Reaching a wanted volume per atom in MoS2 (3R-MoS2 type): a scan of the biaxial strain in the plane normal to [001]

The question here is which biaxial strain in the plane normal to [001] brings the volume per atom of MoS2 (3R-MoS2 type) to 17.14 Å³ within 0.08 Å³. It is answered with r2SCAN+rVV10 calculations in the unnamed plane-wave code. The choice is limited to -4.13, -3.33, -1.86, 0 and +4.24 %, because runs were possible only at these settings.

The search begins at 0 %, and the result there is 18.03 Å³. Up to this point the value was too high. It is known that stretching a crystal usually gives it more volume, so the search moved to −1.86 % and obtained 17.56 Å³.

A straight line through the last two runs reaches the target at about −3.52 %. The nearest available setting is −3.33 %, which gives 17.19 Å³. The result lies close enough to 17.14 Å³ to count as a match, and the search stopped here.

The runs described so far are summarised below in the order in which they were made.

```
strain (%)  volume per atom (Å³)
0                          18.03
−1.86                      17.56
−3.33                      17.19
```